Strain along [001] under uniaxial stress required for a specified transverse strain in Sb4Te3S3 (C2/m)

Target: a transverse strain of 0.34 % for Sb4Te3S3 (C2/m), tolerance 0.08 %. Variable: strain along [001] under uniaxial stress. Calculations: LDA in CP2K 2026.2. The accessible settings are limited to -2.4, -1.2, +1.2 and +2.4 %.

At +1.2 %, the first result is -0.39 %.

Value so far: too low. Known behaviour: a crystal that is stretched in one direction usually shrinks across it. Next setting: -1.2 %, result 0.38 %.

This satisfies the tolerance, so no further runs are needed. Total: two runs.